**Matching a set effective hole mass within a group of crystals that contain arsenic**

Which of 15 crystals that contain arsenic has an effective hole mass of 2.87 mₑ, within 0.08 mₑ? We calculate the effective hole mass for one candidate at a time. Each run uses PBE in VASP. For each candidate, the minimum direct gap is already known from previous calculations. The table collects them.

| candidate | structure | minimum direct gap (eV) |
|---|---|---|
| Al2Ga2InAs5 | Imm2 | 0.437 |
| Al5Sb2As2P | Imm2 | 0.639 |
| B4SbAs2P | P-42m | 0.964 |
| Al5GaAs6 | P3m1 | 1.167 |
| Al4In3As2P5 | Cm | 1.147 |
| Ga6AsP5 | C2 | 1.322 |
| Al2BAs2P | Imm2 | 0.663 |
| Ga7As3P4 | R3m | 0.805 |
| SiAs2O7 | P6_3/m | 2.923 |
| Al4GaSb2As3 | R3m | 0.346 |
| Au2SbAsO8 | C2 | 1.920 |
| Sb2As2Te5Se | Pm | 0.383 |
| Al4SbAs3 | R3m | 0.606 |
| KCa4AsO3 | P-6m2 | 1.605 |
| Al5AsP4 | Imm2 | 1.448 |

The choice is guided by earlier results for crystals that contain arsenic. In those, the minimum direct gap and the effective hole mass mostly increase together. A larger minimum direct gap therefore points to a larger effective hole mass.

Al4In3As2P5 is calculated first. Its effective hole mass is 0.39 mₑ. The result is below the target. The next candidate should have a larger minimum direct gap. We take SiAs2O7, whose minimum direct gap is 2.923 eV. It gives 2.82 mₑ. The value agrees with 2.87 mₑ within the tolerance. So this crystal is the one we wanted.